Calculations with PBEsol in Quantum ESPRESSO were run to find the shear strain between [110] and [001] that brought the mean nearest-neighbour distance of K2TaNbO6 (P4/mmm) to 2.1511 Å within 0.0004 Å. Runs were restricted to 0, +1.5, +3 and +4.5 %.

Run one was done at +4.5 % and gave 2.1479 Å. Since the first run was already at the limit of the range and gave too low a value, the remaining settings all lay in one direction. +1.5 % was selected next. Result: 2.1541 Å. By linear estimate from the two latest runs, the target lay near +3.0 %. The next run used +3 % and gave 2.1509 Å. The result met the target of 2.1511 Å within the tolerance, so no further runs were made.